Target: minimum direct gap of 4.2 eV (tolerance 0.1 eV). Candidates: 11 crystals that contain aluminium. Method: PBE+D3(BJ), PySCF, one candidate per run. All structures had been relaxed beforehand using PBEsol. Mean atomic mass is already known for each candidate:

| candidate | structure | mean atomic mass (u) |
|---|---|---|
| AlInAs2 | P-4m2 | 72.91 |
| AlBAs2 | P-4m2 | 46.91 |
| Al3GaSb4 | P-4m2 | 79.71 |
| Al4SbAs2P | R3m | 51.31 |
| GaAlSb2 | P-4m2 | 85.06 |
| AlGa2Sb3 | P3m1 | 88.62 |
| GaAlP2 | P-4m2 | 39.66 |
| GaAl3As4 | P-4m2 | 56.29 |
| Al2AsP | R3m | 39.96 |
| AlN | wurtzite | 20.49 |
| Al3AsP2 | P3m1 | 36.30 |

For crystals that contain aluminium, earlier results indicate that the minimum direct gap is mostly smaller where the mean atomic mass is higher. Candidates are selected accordingly. The first candidate is Al4SbAs2P. Its minimum direct gap is 0.8 eV. Below target. A candidate with a lower mean atomic mass is taken: Al3AsP2, mean atomic mass = 36.30 u, giving 2.4 eV. Too low. Next candidate with a lower mean atomic mass: AlN (20.49 u), result 4.3 eV. The crystal sought has been found, after three runs.